## Matching a chosen Young's modulus within crystals that contain gallium

We are looking for a crystal with a Young's modulus of 76.0 GPa, give or take 9.0 GPa, among 15 crystals that contain gallium. Each candidate is calculated in turn with PBE, using VASP 6.6.1. For each candidate, the formation energy from previous calculations is listed below.

\begin{tabular}{lr}
\hline
candidate & formation energy (eV/atom) \\
\hline
Ga2InP3 (Imm2) & -0.3454 \\
ScGaInN3 (P2\_1/m) & -0.4845 \\
Al2GaInSb4 (Cm) & -0.1448 \\
ScGa3O6 (R3) & -2.2177 \\
GaSb (wurtzite) & -0.1481 \\
YGaO3 (P6\_3/mmc) & -2.7277 \\
Al2GaIn3N6 (P31m) & -0.3953 \\
Ga2InSb3 (P6\_3mc) & -0.1160 \\
LiSc2Ga2 (P4/mbm) & -0.4541 \\
BaLaGaO4 (I4mm) & -2.6284 \\
GaAlN2 (Pmn2\_1) & -0.9328 \\
Sc3GaN4 (P4/mmm) & -1.3951 \\
LaGa2BiO6 (P4/mmm) & -1.9690 \\
MgGa2O4 (R3m) & -2.1199 \\
Li2GaPt (F-43m) & -0.6622 \\
\hline
\end{tabular}

For crystals that contain gallium, earlier data show a lower Young's modulus mostly accompanying a higher formation energy. That trend informs which candidate comes next.

1. We begin with GaAlN2. Its Young's modulus is calculated as 280.0 GPa.
2. As the result is above the target, the next candidate should have a higher formation energy. Ga2InSb3, at −0.1160 eV/atom, comes out at 58.2 GPa.
3. Linear estimate from the last two results: a formation energy of about −0.1816 eV/atom. The closest remaining candidate is GaSb, at −0.1481 eV/atom, which gives 70.0 GPa.

This is the crystal we were looking for, so the search stops here.